### Strain along [001] under uniaxial stress needed to reach a target band gap for Zr2HfTiO8 (C222)

Sought here is the strain along [001] under uniaxial stress that gives Zr2HfTiO8 (C222) a band gap of 2.98 eV within 0.01 eV. The values come from PBEsol in the unnamed code. Sampling is restricted to -1.6, -0.8, 0, +0.8 and +1.6 %, with nothing in between.

A first calculation at 0 % returns 3.03 eV. Since the value is too high and a single run cannot tell the direction, -0.8 % is tried next, giving 3.06 eV.

A straight line through the last two runs reaches the target at about +1.33 %. The nearest available setting, +1.6 %, gives 2.98 eV. The target of 2.98 eV is met within the tolerance, and the search is complete after three runs.